Finding the biaxial strain in the (0001) plane that gives ZnTe (P6_422) a chosen minimum direct gap

For ZnTe (P6_422), we look for the biaxial strain in the (0001) plane at which the minimum direct gap comes to 0.77 eV, within 0.02 eV. Each run is a calculation with r2SCAN in GPAW 26.7.0. Calculations are available only at the following settings: 0, +0.75, +1.5 and +2.25 %.

At +0.75 %, the first calculation gives 0.90 eV. This lies above the target. To learn which way the value moves, we add a run at +2.25 %, and it gives 0.62 eV. A straight line through the last two runs reaches the target at about +1.45 %. The nearest available setting is +1.5 %, which gives 0.76 eV. With this, the target of 0.77 eV is met within the tolerance, and the search is complete.